Our task is to locate the biaxial strain in the (110) plane that brings the density of Ta4N5 (I4/m) to 12.903 g/cm³, within 0.030 g/cm³, by means of SevenNet-l3i5 calculations in SevenNet 0.13.0. Calculations are available only at the following settings: -2, -1, 0, +1 and +2 %.

A first calculation at −2 % gives a value of 13.137 g/cm³. Because stretching a crystal usually lowers its density, a result that is too high tells us on which side of the current setting to look. The next run uses 0 % and yields 12.893 g/cm³. The result therefore meets the target within the tolerance. In total, two runs were needed.